We sought the biaxial strain in the (001) plane at which the mean nearest-neighbour distance of Mo2SiGe3 (Pm) reaches 2.579 Å, within 0.002 Å. The mean nearest-neighbour distance was calculated with r2SCAN in VASP. Only 0, +1, +2 and +3 % are available as settings for the runs.

Starting at +3 %, we obtain 2.604 Å. The current result is too high. Because stretching a crystal usually moves its atoms apart, the search moved to +1 %, which gave 2.580 Å. The search stops here, since the result matches 2.579 Å within the tolerance.